Which of 8 crystals that contain phosphorus has a density of states near the Fermi level of 0.170 states/eV per atom, within 0.020 states/eV per atom? The density of states near the Fermi level is calculated with LDA in SIESTA 5.4.2, one candidate at a time. The structures used here are those relaxed with PBE+D3(BJ). The candidates, with their known mean atomic mass:

```
candidate        mean atomic mass (u)
GaBPN (P3m1)                       31
AlB3P2N2 (P3m1)                    19
GaB3P2N2 (P3m1)                    24
NbBiP2I2 (P2/m)                   103
WPBr (P-6m2)                       98
Al2B2PN3 (R3m)                     19
NbInP2I2 (P2/m)                    87
MoPI (P6_3mc)                      85
```

Among crystals that contain phosphorus, those with a higher mean atomic mass have mostly had a higher density of states near the Fermi level in earlier results, and the choice of candidates follows this.

The search starts with WPBr, whose density of states near the Fermi level comes out as 0.806 states/eV per atom. To bring the value down, AlB3P2N2 with a lower mean atomic mass (19 u) is calculated next: 0.163 states/eV per atom. This crystal meets the target 0.170 states/eV per atom within the tolerance and ends the search after two runs.